Which of 13 films that contain niobium has a density of states near the Fermi level of 0.900 states/eV per atom within 0.020 states/eV per atom? Candidates are calculated one at a time with PBEsol in Quantum ESPRESSO 7.5.

Mean nearest-neighbour distance for each candidate, from earlier calculations:

| candidate | crystal structure | film | mean nearest-neighbour distance (Å) |
|---|---|---|---|
| HfNb2CN2(001) | Immm | 14.1 Å | 2.160 |
| Nb4N3(100) | I4/mmm | 6.5 Å | 2.097 |
| NbSi2C3(11-20) | P3m1 | 7.9 Å | 1.872 |
| TaNb2C3(010) | Immm | 6.7 Å | 2.149 |
| HfTiNbN3(110) | I4mm | 6.6 Å | 2.092 |
| ZrTiNbN3(010) | Imm2 | 8.8 Å | 2.121 |
| NbC(110) | zinc blende | 6.8 Å | 2.021 |
| TiNbAlC(10-10) | P-3m1 | 10.6 Å | 2.269 |
| NbPS(001) | Immm | 17.8 Å | 2.439 |
| Nb2CrCN2(010) | Imm2 | 4.3 Å | 2.043 |
| NbW2Mo4(0001) | – | 13 Å, Nb at the surface | 2.632 |
| TaNbCN(11-20) | R3m | 7.8 Å | 2.092 |
| Nb2W(001) | Fmmm | 20.6 Å | 2.747 |

Earlier results for films that contain niobium show that a larger mean nearest-neighbour distance mostly goes with a higher density of states near the Fermi level. This guides the choice among films that contain niobium.

TaNbCN(11-20) is calculated first. Its density of states near the Fermi level is 0.419 states/eV per atom. The result is below the target, so the next candidate has a larger mean nearest-neighbour distance: Nb2W(001), at 2.747 Å. It gives 0.891 states/eV per atom. This crystal is the one sought. The search is complete.